Candidates with a given Young's modulus from crystals of space group P2/m

For 10 crystals of space group P2/m, the question is which one has a Young's modulus of 27.6 GPa, give or take 2.0 GPa. The Young's modulus of each candidate is calculated in turn with PBE+D3(BJ) in VASP. Listed below is the volume per atom of the candidates, as found in earlier calculations.

\begin{tabular}{lr}
\hline
candidate & volume per atom (Å³) \\
\hline
InAgI4 & 34.672 \\
ZrPtS4 & 19.683 \\
TiPtS4 & 18.167 \\
SnSeS & 24.098 \\
Bi4Se3S3 & 26.913 \\
Hf3PtS8 & 20.760 \\
CaMgCl4 & 24.766 \\
HfPtS4 & 19.742 \\
ZrHf2TiS8 & 20.746 \\
MgZnI4 & 32.434 \\
\hline
\end{tabular}

The choice of candidates follows a pattern seen in earlier results for crystals of space group P2/m: a larger volume per atom mostly comes with a lower Young's modulus.

For Bi4Se3S3, the first candidate, the result is 57.8 GPa. That is too high, so a crystal with a larger volume per atom comes next: InAgI4, with 34.672 Å³. It gives 22.0 GPa. By a linear estimate from the last two results, the target corresponds to a volume per atom of about 33.458 Å³. Among those left, MgZnI4 is nearest with 32.434 Å³. It gives 26.5 GPa. Here the search is complete. This is the crystal that matches 27.6 GPa.